The target is a density of 5.185 g/cm³, with a tolerance of 0.200 g/cm³. There are 13 crystals of space group P4/mmm to choose from. We calculate them one at a time, with PBEsol in VASP.

Here are the candidates with their mean atomic mass. These values are known in advance.

| candidate | mean atomic mass (u) |
|---|---|
| Sr2LaTaO6 | 59.11 |
| Sc3GaN4 | 32.58 |
| Mn6GaSnC2 | 54.21 |
| LiLaAg2 | 90.40 |
| TeSe | 103.29 |
| NbInGe2O6 | 44.90 |
| ZrZn2Al | 62.24 |
| Ba2CeWS6 | 79.10 |
| Al2CoPt | 76.99 |
| CuRh | 83.23 |
| ZrTi | 69.55 |
| In4NiAu | 119.16 |
| MnAl5Co2Ni2 | 42.51 |

Earlier work on crystals of space group P4/mmm gives us a hint. If the mean atomic mass is higher, the density is mostly higher as well. We follow this hint when choosing. The search starts at ZrTi. There the density is 5.941 g/cm³. The target is lower than this. We move to a crystal with a lower mean atomic mass. That is ZrZn2Al, at 62.24 u. The result is 6.371 g/cm³. This step did not help. The result for ZrZn2Al went the wrong way. The mean atomic mass is only a rough guide. So we keep searching. Since the value is too high, we turn to NbInGe2O6, with a lower mean atomic mass of 44.90 u. The result is 5.687 g/cm³. This result is too high. So we pick a crystal with a lower mean atomic mass. We choose MnAl5Co2Ni2, whose mean atomic mass is 42.51 u. It gives 6.033 g/cm³. The result for MnAl5Co2Ni2 moved away from the target. This goes against the rule of thumb. So the mean atomic mass is not all that counts. We continue the search. To lower the result, the next crystal has a lower mean atomic mass: Sc3GaN4, 32.58 u, giving 4.993 g/cm³. Here we have found the crystal we were looking for. No more candidates need checking.